### Search across crystals of three elements for a given mean nearest-neighbour distance

Among 11 crystals of three elements, we look for one whose mean nearest-neighbour distance lies within 0.0300 Å of 3.1003 Å. The calculations use VASP at the LDA level, one candidate at a time. The candidates, with their known values of mean atomic mass, are as follows.

| candidate | mean atomic mass (u) |
|---|---|
| Y3MgTl2 (P-3m1) | 117 |
| GaIn3O6 (R3) | 51 |
| Mg4PbSe5 (Imm2) | 70 |
| NbVC2 (P4/mmm) | 42 |
| Zr4ZnPt (C2/m) | 104 |
| SnSiO4 (I-4m2) | 35 |
| YAlN2 (P-6m2) | 36 |
| W4MoN5 (P-6m2) | 90 |
| CaMnO3 (P6_3/mmc) | 29 |
| PrClO (P4/nmm) | 64 |
| Ni3Cu3Sn2 (Pmm2) | 76 |

Among crystals of three elements, a higher mean atomic mass has mostly gone with a larger mean nearest-neighbour distance in earlier results. The search uses this to decide which candidate to try.

1. We begin with SnSiO4, which gives 1.8224 Å.
2. The last result is short of the target, so the search moves to Y3MgTl2, which has a higher mean atomic mass (117 u). It returns 3.1149 Å.

That matches the target within the tolerance, and the search stops.